For MnPbI2Cl2 (single layer), the ionisation energy depends on the biaxial strain in its plane. This search finds the biaxial strain in its plane that gives an ionisation energy of 6.854 eV, within 0.010 eV. The calculations are done with HSE03 in VASP 6.6.1. The calculations start from structures that had already been relaxed with PBEsol. Runs are possible only at the following settings: 0, +1.2, +2.4 and +4.8 %.

The starting setting is +2.4 %. The calculated value there is 6.729 eV.

The result lies below the target. The direction of change is not yet known. The next run, at 0 %, gives 6.604 eV.

A linear estimate from the last two runs puts the target near +4.8 %. The closest setting that can be used is +4.8 %. It gives 6.854 eV.

This meets the tolerance. The workflow ends the search.